Crystals that contain silicon: screening by mean nearest-neighbour distance

This entry looks for a mean nearest-neighbour distance of 2.4422 Å, to within 0.0200 Å, among 8 crystals that contain silicon, calculating one candidate at a time with PBE in VASP 6.6.1.

For guidance, the table gives the known mean atomic mass of every candidate.

| candidate | structure | mean atomic mass (u) |
|---|---|---|
| SmAuSi | P4/nmm | 125.1 |
| Cu2HgSiSe4 | I-4 | 84.0 |
| Si3Pb2C5 | P3m1 | 55.9 |
| ZrSi4GeN8 | Pm | 27.7 |
| ZrSi5Ge3C3 | P3m1 | 40.5 |
| ZrHfSi3 | Cc | 70.8 |
| Ni2PdRuSi2Ge2 | Pm | 65.8 |
| Ru5Si3 | P6_3/mcm | 73.7 |

Among crystals that contain silicon, a higher mean atomic mass has mostly gone with a larger mean nearest-neighbour distance in earlier results, so the choice is made with that in mind. The search starts with ZrSi5Ge3C3, whose mean nearest-neighbour distance comes out at 2.0736 Å. Since this falls short, a candidate with a higher mean atomic mass is chosen: Cu2HgSiSe4 (84.0 u), which returns 2.4158 Å. Too low. Next is SmAuSi, which has a higher mean atomic mass (125.1 u), giving 2.8178 Å. No crystal found for the target of 2.4422 Å. According to the guiding rule and the results collected, a suitable crystal would have its mean atomic mass somewhere from 84.0 u to 125.1 u. None of the remaining untried candidates has a mean atomic mass in that window. Closest was Cu2HgSiSe4, at 2.4158 Å.